Biaxial strain in the (001) plane as a handle on the density of Zr3HfO8 (C222)

The goal is to find the biaxial strain in the (001) plane at which the density for Zr3HfO8 (C222) comes to 5.50 g/cm³, within 0.01 g/cm³. I ran PBE calculations in the unnamed plane-wave code at several settings. Only 0, +0.75, +1.5 and +2.25 % are available as settings for the runs, so intermediate values can't be checked directly.

I started at 0 % and got 5.53 g/cm³.

As the value is too high and stretching a crystal usually lowers its density, the search shifts to +0.75 %. That run gave 5.50 g/cm³.

Good enough, as it's inside the tolerance, and the search ends there.